Calculations with SevenNet-l3i5 in SevenNet 0.13.0 are used to find at which pressure the mean nearest-neighbour distance of GaInO3 (I4/mcm) comes to 2.008 Å, within 0.002 Å. The choice of setting is limited to 0, 3, 6, 9 and 12 GPa.

First run: 12 GPa, giving 1.973 Å. The current result is too low. It is known that pressure usually brings the atoms closer together. This points to 6 GPa, which gives 1.989 Å. From a straight line through the last two points, the target lies at about −1.1 GPa. The run at 0 GPa gives 2.008 Å. The target is met within the tolerance, and the search is complete.